Finding the biaxial strain in the (001) plane that gives ScAlGa6O12 (P1) a chosen volume per atom

Here the volume per atom of ScAlGa6O12 (P1) should come out at 11.305 Å³, within 0.020 Å³. The unknown is the biaxial strain in the (001) plane. We search for it with PBE runs in the unnamed plane-wave code. We can only run the calculations at -0.75, 0, +0.75 and +1.5 %.

To begin, we take 0 %. This yields 11.091 Å³. So far the value is too low. Since stretching a crystal usually gives it more volume, the search moves to +0.75 %. The result is 11.197 Å³.

A straight line through the last two runs reaches the target at about +1.51 %. The nearest setting available is +1.5 %. It gives 11.309 Å³. That lies within the tolerance. The search is complete after three runs.